The biaxial strain in the (001) plane at which the band gap of Al2SnO5 (Cmcm) comes to 3.18 eV, within 0.01 eV, is sought. Calculations were performed with PBEsol in Quantum ESPRESSO 7.5. No settings other than -0.8, 0, +0.8 and +1.6 % were considered in the calculations.

The search is started at 0 %, where 3.26 eV is obtained.

The result lies above the target. To find the direction, a second run is performed at +0.8 %, which yields 3.18 eV.

This value lies within the tolerance, so the search was concluded after two runs.